## Adjusting biaxial strain in the (001) plane to reach a chosen volume per atom in BaNaCeAsO6 (F-43m)

Task: set the biaxial strain in the (001) plane so that the volume per atom of BaNaCeAsO6 (F-43m) is 13.24 Å³, within 0.05 Å³. Method: PET-OMat-S. Program: UPET 0.3.1. Only the settings -4.5, -3, -1.5 and 0 % can be computed.

First run at -4.5 %. Result: 13.12 Å³. The value is too low. We know that stretching a crystal usually gives it more volume. So we move to -1.5 %. The result is 13.65 Å³. The target lies between the results at -4.5 % and -1.5 %. The next run is at -3 %, between them. It gives 13.38 Å³. The target 13.24 Å³ falls between two neighbouring settings, -4.5 % and -3 %. Neither result is within the tolerance. The search stops here. The nearest result comes from -4.5 % and is 13.12 Å³. Interpolating linearly, the target would be reached at about -3.8 %.